To identify the biaxial strain in the (100) plane giving a minimum direct gap of 1.93 eV (tolerance 0.02 eV) for Mg3Cd2O5 (I4/mmm), we performed PBEsol calculations in Quantum ESPRESSO at several settings. Runs are available at -1.2, 0, +1.2 and +2.4 % and at no other settings.

The first run, at 0 %, gives 2.10 eV.

As the result lies above the target and one point alone does not show which way to proceed, we tried +2.4 % next, obtaining 1.75 eV.

The last two values, joined by a straight line, point to about +1.2 %. Since +1.2 % is the closest available setting, it was used next and gives 1.93 eV.

This lies within the tolerance, and the search ends here.